### Which of the crystals of three elements has the wanted formation energy

This search covers 13 crystals of three elements. The target formation energy is −1.820 eV/atom, with a tolerance of 0.100 eV/atom. One candidate at a time is calculated with r2SCAN, using VASP. The following table lists the mean nearest-neighbour distance of the candidates. Each value is taken from earlier calculations.

| candidate | structure | mean nearest-neighbour distance (Å) |
|---|---|---|
| TaPt7Si8 | Pm | 2.4382 |
| Sc4Al3N7 | R3m | 2.1433 |
| Na2GeO3 | Cmc2_1 | 1.9242 |
| NbWGe4 | C2/m | 2.7161 |
| VPt2Si3 | Pmc2_1 | 2.4300 |
| Ca2MgO3 | Immm | 2.2445 |
| Ga6AsN5 | Cm | 1.9956 |
| RbCoF3 | P4/mmm | 2.2133 |
| Hf2CN | P2/m | 2.2743 |
| WSnO5 | Pmn2_1 | 1.8825 |
| Ga5GeSn2 | P3m1 | 2.6144 |
| In7As6P | R3m | 2.6250 |
| Sn2Te3Se | R-3m | 2.8741 |

Earlier results for crystals of three elements help here. In them, mean nearest-neighbour distance and formation energy mostly increase together. The choice of candidate follows from this. First, TaPt7Si8 is calculated. Its formation energy is −0.633 eV/atom. This is above the target. A smaller mean nearest-neighbour distance should help. Sc4Al3N7 has a mean nearest-neighbour distance of 2.1433 Å, and its result is −1.817 eV/atom. This is within the tolerance of the target. This crystal is the one we were looking for.